## Selecting a crystal from crystals of two elements by its shear modulus

Which of 9 crystals of two elements has a shear modulus of 29.82 GPa, within 2.00 GPa? To answer this, the shear modulus was calculated one candidate at a time using CHGNet 0.3.0 in the chgnet package.

The following table summarises the volume per atom of each candidate as known from earlier calculations.

| candidate | volume per atom (Å³) |
|---|---|
| YAu (CsCl type) | 23.6 |
| NbAs (I4_1md) | 17.9 |
| Be5Pd (F-43m) | 9.0 |
| GaSb (wurtzite) | 29.8 |
| Rb2S (antifluorite) | 39.8 |
| GeC (zinc blende) | 12.2 |
| GaN (wurtzite) | 11.7 |
| GeO2 (P4_2/mnm) | 9.7 |
| HfN (rock salt) | 11.6 |

The choice of candidates was guided by earlier results for crystals of two elements, which show that those with a larger volume per atom mostly have a lower shear modulus.

The first candidate is HfN, whose shear modulus comes out as 45.01 GPa.

This is too high, so the next candidate should have a larger volume per atom: NbAs, with a volume per atom of 17.9 Å³, which gives 30.02 GPa.

Since this result lies within the tolerance, this crystal is the one being looked for, and the search was complete after two runs.